At which strain along [010] under uniaxial stress does the mean nearest-neighbour distance of Si3Ge5Sn2 (Imm2) come to 2.453 Å, give or take 0.001 Å? We answer this with vdW-DF-cx runs in VASP 6.6.1. The available settings are limited to -1.5, 0, +1.5 and +3 %, and the answer must be sought among these.

The first run, at +3 %, gives 2.481 Å.

With the value too high and knowing that stretching a crystal usually moves its atoms apart, we step over to +1.5 %. That run gives 2.472 Å.

A straight line through the last two runs hits the target at about −1.7 %. The nearest available setting is −1.5 %, which gives 2.453 Å.

This falls within the tolerance of the target, and the search ends after three runs.